**Finding a crystal with a given electron affinity among films that contain mercury**

The aim is to find which of 11 films that contain mercury has an electron affinity of 3.25 eV, within 0.05 eV. The electron affinity is calculated with LDA in SIESTA, one candidate at a time. The crystal structures used here had been relaxed beforehand with PBEsol.

Previous calculations supply the band gap of all candidates, as shown in the table below.

```
candidate,crystal structure,film,band gap (eV)
Hg3Te2Se(11-20),P3m1,9.0 Å,0.9
AlGaHgO4(11-20),R3m,6.3 Å,1.6
Zn4HgTe2Se3(11-20),R3m,8.3 Å,1.5
Zn3Hg2Te5(100),I-4m2,6.6 Å,1.3
ZnHgS2(11-20),P3m1,7.9 Å,1.8
CdHgTeS(11-20),R3m,6.6 Å,1.2
Hg4TeSeS2(010),Cm,4.3 Å,1.6
HgS(10-10),P6_3mc,3.6 Å,0.8
Cd3HgTe4(010),Cm,4.6 Å,2.3
Mg2HgSi3N6(110),–,"10 Å, Hg at the surface",2.3
Cd3Hg2Se5(100),I-4m2,6.5 Å,1.2
```

Earlier results for films that contain mercury show that those with a larger band gap mostly have a smaller electron affinity. This trend guides the choice of the next candidate.

The first calculation, for Zn3Hg2Te5(100), yields an electron affinity of 3.75 eV. The result lies above the target, so the next choice is ZnHgS2(11-20), with a larger band gap of 1.8 eV. This gives 4.15 eV. The calculation for ZnHgS2(11-20) did not follow the rule of thumb, as its result lies further from the target. The band gap is thus only a rough guide, and the search proceeds. Since the last result is too high, Cd3HgTe4(010) is chosen next for its larger band gap of 2.3 eV. The calculation gives 3.29 eV. That value is close enough to the target of 3.25 eV, so this crystal is the one sought.